Task: find the pressure at which the bulk modulus of Nb (bcc) reaches 201.9 GPa, within 1.0 GPa. Calculations with PBEsol in Quantum ESPRESSO answer this. The available settings are 0, 1.5, 3 and 6 GPa, and nothing in between can be run.

A first calculation at 0 GPa returns 180.5 GPa.

Run one took an extreme setting and fell short. Settings on one side are all that is left. Trying 1.5 GPa gives 186.0 GPa.

By a linear estimate, the target lies near 5.8 GPa. The next run uses the nearest setting, 6 GPa, and returns 202.4 GPa.

Here the search ends, since the result is within the tolerance.